Finding a crystal with a wanted minimum direct gap among crystals of space group Cmc2_1

This part looks for a crystal among 8 crystals of space group Cmc2_1 whose minimum direct gap is 4.9 eV, with a tolerance of 0.1 eV. Candidates are calculated one after the other with PBEsol, using VASP. The crystal structures used here had been relaxed beforehand with a different method, PBE.

Before the search starts, the mean atomic mass of each candidate is known. The values are given below.

```
candidate,mean atomic mass (u)
Na2SiO3,20
SiAs2O5,32
TaTlO4,75
Li2SiO3,15
Cu2SiO3,34
SiSb2O5,44
Ge2N2O,38
MgZn2O3,34
```

Earlier results for crystals of space group Cmc2_1 show that those with a higher mean atomic mass mostly have a lower value of the minimum direct gap. This was used to guide the choice of candidates. The first candidate is SiAs2O5, and its minimum direct gap comes out as 3.4 eV. Since the result is below the target, a crystal with a lower mean atomic mass is chosen next. This is Li2SiO3, whose mean atomic mass is 15 u, and it gives 5.3 eV. A straight line through the two latest results points to a mean atomic mass near 19 u. The remaining candidate closest to this is Na2SiO3 (20 u). The calculation yields 4.0 eV. Since no untried candidate has a mean atomic mass between 15 u and 20 u, which is where the results and the search rule place the wanted crystal, the search ends without a result. Li2SiO3 came closest, with 5.3 eV.